Calculations with PET-OMat-S, run in UPET, are used to find the strain along [100] under uniaxial stress that gives HfTi2WO8 (Cmmm) a density of 7.04 g/cm³ within 0.01 g/cm³. The available settings are limited to -3, -2, -1 and 0 %, and no runs can be made at other values.

The initial run at 0 % gives a value of 6.99 g/cm³. It is known that stretching a crystal usually lowers its density. With the current value too low, this points to -2 % as the next setting, which gives 7.09 g/cm³. Drawing a straight line through the last two results places the target at about -1.0 %. The run is made at -1 %, the nearest setting, and gives 7.04 g/cm³. The target is 7.04 g/cm³, and this result falls within the tolerance. The search ends after three runs.